**Finding the pressure at which Zr3HfO8 (C2/m) reaches a target density**

At what pressure does Zr3HfO8 (C2/m) reach a density of 7.579 g/cm³, within 0.020 g/cm³? Calculations with r2SCAN in VASP can answer that, as follows. The set of settings is fixed at 0, 4, 8 and 16 GPa, and runs outside that set are not possible.

The first calculation is at 0 GPa and yields 7.361 g/cm³.

So far the result is too low, and because pressure raises the density, the search moves to 8 GPa. That run gives 7.575 g/cm³.

This is within tolerance. The answer is 8 GPa, with 7.575 g/cm³ against the target of 7.579 g/cm³, found in two runs.